Goal: find among 9 crystals of three elements one with a band gap of 1.69 eV within 0.20 eV. Candidates are calculated one after another using HSE06 in VASP. The crystal structures were relaxed beforehand with LDA. The table lists the mean atomic mass of all candidates, known beforehand.

<table>
<tr><th>candidate</th><th>structure</th><th>mean atomic mass (u)</th></tr>
<tr><td>Al3GaSb4</td><td>P-4m2</td><td>79.7</td></tr>
<tr><td>Ge2SiN4</td><td>Pm</td><td>32.8</td></tr>
<tr><td>Hg3Te2Se</td><td>P3m1</td><td>156.0</td></tr>
<tr><td>InTlSe2</td><td>I4/mcm</td><td>119.3</td></tr>
<tr><td>Si4SnC5</td><td>R3m</td><td>29.1</td></tr>
<tr><td>ScGa5N6</td><td>P3m1</td><td>39.8</td></tr>
<tr><td>Hg2TeSe</td><td>P3m1</td><td>151.9</td></tr>
<tr><td>In2CS</td><td>R3m</td><td>68.4</td></tr>
<tr><td>Si3Ge3N8</td><td>Pm</td><td>29.6</td></tr>
</table>

Known trend for crystals of three elements: as mean atomic mass rises, band gap mostly falls. The choice of candidates follows this.

Candidate 1 is Ge2SiN4. The calculated band gap is 4.73 eV. The value is too high, so the search moves to a higher mean atomic mass. InTlSe2 has 119.3 u, and its result is 0.83 eV. That is too low. Next comes a crystal with a lower mean atomic mass: Al3GaSb4, at 79.7 u. It gives 1.57 eV. The target was 1.69 eV. This crystal meets it. No further candidates are needed.